Finding the biaxial strain in the (001) plane that gives Sn (diamond) a target mean nearest-neighbour distance

The aim of this search is to find the biaxial strain in the (001) plane at which the mean nearest-neighbour distance of Sn (diamond) reaches 2.886 Å, within 0.001 Å. The question is answered with PBE calculations in VASP. For this question, the available settings are -1, -0.5, 0, +0.5 and +1 %. Runs at any setting in between cannot be made.

As a starting point, a run at 0 % yields 2.881 Å.

So far the value is too low. Since stretching a crystal usually moves its atoms apart, the next setting should lie on the side that corrects this, and +1 % was chosen. It gave 2.891 Å.

The last two runs define a straight line that crosses the target at about +0.50 %. Of the available settings, +0.5 % is closest, and it yields 2.886 Å.

With this result the target of 2.886 Å is met within the tolerance, and the search ends.